**Finding the biaxial strain in the (0001) plane that gives Al10WMo (P312) a chosen volume per atom**

We look for the biaxial strain in the (0001) plane that brings the volume per atom of Al10WMo (P312) to 15.21 Å³ within 0.05 Å³, using PET-OMAD-S in UPET. Runs are possible at -2, -1, 0, +1 and +2 %, and at no other setting.

We begin with +1 %. The result is 15.35 Å³. The current result is too high. We use the fact that stretching a crystal usually gives it more volume and choose 0 % as the next setting. This run gives 15.12 Å³. Between the neighbouring settings 0 % and +1 % the result passes the target 15.21 Å³, but neither run lands within the tolerance. Of the two, 0 % gives the closer value, 15.12 Å³. Interpolating linearly, we place the target at roughly +0.4 %.